Density across crystals of space group R3m and choice of a crystal with the wanted value

Calculations with rev-vdW-DF2 (VASP) were run on one candidate after the other to find which of 10 crystals of space group R3m has a density of 11.57 g/cm³, with a tolerance of 0.20 g/cm³. The table that follows gives the mean atomic mass of each candidate, known in advance.

```
candidate	mean atomic mass (u)
YScIn2N4	52
Pt8Te7Se	158
ScGaGeTe4	100
SiPbSbP	97
Hg4SnTe4Se	151
InGeSbS4	62
MoTe2	117
Sc2GeTe4	96
ZnSn3O4	61
In8Se7S	94
```

Since, for crystals of space group R3m, a higher mean atomic mass has mostly been found together with a higher density, this trend served as a guide for the choice.

Calculation starts with ZnSn3O4, which gives 5.93 g/cm³.

Since the value falls short, a candidate with a higher mean atomic mass comes next. That is Pt8Te7Se (158 u), which gives 11.54 g/cm³.

The search thus ends with this crystal, which meets the target within the tolerance.